The density of crystals of space group Cm: a search for a target value

We search among 13 crystals of space group Cm for one whose density equals 6.43 g/cm³ to within 0.10 g/cm³. Each candidate is calculated in turn, using SevenNet-0+D3(BJ) in SevenNet 0.13.0. We already have the mean atomic mass for all candidates, and it is listed below.

```
candidate,mean atomic mass (u)
AlGaSbAs,73.3
MnCdTe2,105.6
BiSb3Te3S3,105.3
In3Se2S,89.1
TaIn2SbO8,55.0
Bi3SbTe6,151.4
In2Sb2Te3Se3,109.3
Ga5InTe6,102.4
La4S5O,73.2
Y3AlGaIn3N8,51.2
Mg2Zr3TiO10,33.1
WMoTe4,131.7
YSc4AlN6,31.6
```

Since earlier results for crystals of space group Cm show that a higher mean atomic mass mostly goes with a higher density, the mean atomic mass of each candidate serves as a guide in choosing which one to try. The search begins with MnCdTe2, which yields 5.42 g/cm³. Because the last value is too low, the next candidate should have a higher mean atomic mass. WMoTe4, at 131.7 u, is chosen and yields 8.98 g/cm³. Drawing a straight line through the two latest results, we expect the target near a mean atomic mass of 113.0 u. The closest remaining candidate is In2Sb2Te3Se3 (109.3 u), which yields 6.42 g/cm³. Because this result meets the target of 6.43 g/cm³ within the tolerance, this crystal is the one the search was after.